### Selecting one of the crystals that contain lutetium by its band gap

One at a time, candidates from 11 crystals that contain lutetium are calculated with PBE in Quantum ESPRESSO, until one shows a band gap of 3.89 eV within 0.20 eV.

Already available for all candidates is the mean atomic mass, listed here:

```
candidate  structure  mean atomic mass (u)
LuS        rock salt                103.52
SrLu2SnO6        R32                 65.23
LuClO         P4/nmm                 75.47
LuAlN2      I4_1/amd                 57.49
La2LuAlO6     P4/mmm                 57.58
LuBiO3        I4/mcm                 86.39
LuYGa2O6      P4/mmm                 49.93
LuYNb2O8          P1                 48.14
LuSe       rock salt                126.97
LuScGe2O7         C2                 43.38
LuF3           P-3c1                 57.99
```

For crystals that contain lutetium, earlier results suggest that the band gap is mostly smaller where the mean atomic mass is higher. The choice of candidates follows this trend.

The search starts with LuS, whose band gap comes out as 0.00 eV. Since the value is too low, the search turns to a lower mean atomic mass, choosing La2LuAlO6 (57.58 u). It gives 2.27 eV. The value falls short of the target. Next is LuScGe2O7, which has a lower mean atomic mass (43.38 u), and it gives 4.01 eV. That matches the target of 3.89 eV, and the search stops with this crystal.